### How to find the strain along [0001] under uniaxial stress that gives GaAgO2 (R-3m) a wanted band gap

At which strain along [0001] under uniaxial stress does the band gap of GaAgO2 (R-3m) reach 1.133 eV, within 0.007 eV? We answer this with calculations using LAK in VASP. Runs are available at -0.8, 0, +0.8 and +1.6 % and at no other settings.

Our starting point is 0 %, which gives 1.176 eV.

That is too high. With one run we cannot yet tell which way to go, so we try +0.8 % next and get 1.130 eV. That is within the tolerance, and no further runs are needed.